For 11 crystals of space group C2, the aim is to find one with a longitudinal speed of sound of 3.5 km/s (tolerance 0.1 km/s). The longitudinal speed of sound was obtained one candidate at a time, using SevenNet-l3i5 in SevenNet 0.13.0.

For each candidate, volume per atom is already known from earlier calculations and is listed here:

<table>
<tr><th>candidate</th><th>volume per atom (Å³)</th></tr>
<tr><td>ScInSi2O7</td><td>12.1</td></tr>
<tr><td>Cd2Si2Sb3As</td><td>29.6</td></tr>
<tr><td>Mg2Se3C2O3</td><td>20.4</td></tr>
<tr><td>K6TaNbO16</td><td>16.1</td></tr>
<tr><td>Ti2GeO6</td><td>18.4</td></tr>
<tr><td>ScInSiGeO7</td><td>12.6</td></tr>
<tr><td>LuScSi2O7</td><td>12.2</td></tr>
<tr><td>Ga3In2As5</td><td>26.0</td></tr>
<tr><td>YScTi2O7</td><td>14.2</td></tr>
<tr><td>LuYTa2O8</td><td>12.3</td></tr>
<tr><td>Si2GeSnO8</td><td>16.3</td></tr>
</table>

Previous results on crystals of space group C2 were used as a guide. For these, a larger volume per atom has mostly been accompanied by a lower longitudinal speed of sound. ScInSiGeO7 was calculated first and gives 6.9 km/s. This is too high, so a crystal with a larger volume per atom is taken next: Ga3In2As5, with a volume per atom of 26.0 Å³. It gives 4.1 km/s. Taking the last two results as a straight line, the target corresponds to a volume per atom of roughly 28.9 Å³. Cd2Si2Sb3As (29.6 Å³) is the nearest remaining candidate, and 3.5 km/s is obtained for it. This crystal meets the tolerance and is the one that was looked for.